Calculations with PBE+D3(BJ) in CP2K are used to find the share of S replaced by Se at which the band gap of Li3PS4 (I-42m) equals 1.875 eV to within 0.050 eV. Within this work, runs are possible at 0, 25, 50, 75 and 100 % and at no other settings.

At 25 %, the first run yields 2.443 eV. The value is too high. Which way to move is not yet known from one run, so 0 % is tried next and gives 2.791 eV. From a straight line through the last two points, about 66 % should reach the target. Running at the nearest setting, 75 %, gives 1.897 eV. Here the tolerance is met, and the search stops after three runs in total.